**CdBr2 (R-3m): strain along [11-20] under uniaxial stress needed for a given mean nearest-neighbour distance**

Target: a mean nearest-neighbour distance of 2.7977 Å (within 0.0020 Å) for CdBr2 (R-3m). The strain along [11-20] under uniaxial stress is varied and each setting is calculated with PET-OMat-S+D3(BJ) in UPET. The entries for this crystal cover 0, +1.5, +3 and +4.5 % and no other settings.

The search begins at +4.5 % with a result of 2.7608 Å. A value below the target at the end of the range leaves only one direction open. The run with +1.5 % comes next and gives 2.7876 Å. The last two results, joined by a straight line, point to about +0.4 %. At 0 %, the nearest setting, the result is 2.7988 Å. This satisfies the tolerance. No more settings are tried.